# Crystals of three elements and their minimum direct gaps: finding the one we needed

Among 9 crystals of three elements, we looked for a crystal whose minimum direct gap came to 4.658 eV, to within 0.200 eV, running PBE in VASP for one candidate at a time. The geometries came from an earlier relaxation with PBEsol.

For every candidate the mean atomic mass was on hand from the start, listed in the table below.

| candidate | structure | mean atomic mass (u) |
|---|---|---|
| GeCO4 | P2 | 24.77 |
| Hf2N2O | C2/m | 80.20 |
| AlGaO3 | R32 | 28.94 |
| Li2TiF6 | P4_2/mnm | 19.53 |
| AlIn2Sb3 | P3m1 | 103.65 |
| In2SnO5 | Pnma | 53.54 |
| Cu5AuBr6 | P3m1 | 82.84 |
| ZrSi3O8 | P3m1 | 25.29 |
| MgV2O6 | C2/m | 24.69 |

For crystals of three elements, earlier results suggested that when the mean atomic mass was higher, the minimum direct gap was mostly smaller. That steered the choice. The search began with GeCO4, at 3.919 eV. With the result below the target, we chose Li2TiF6, which had a lower mean atomic mass at 19.53 u, and got 4.602 eV. That result met the target, and we were done after two runs.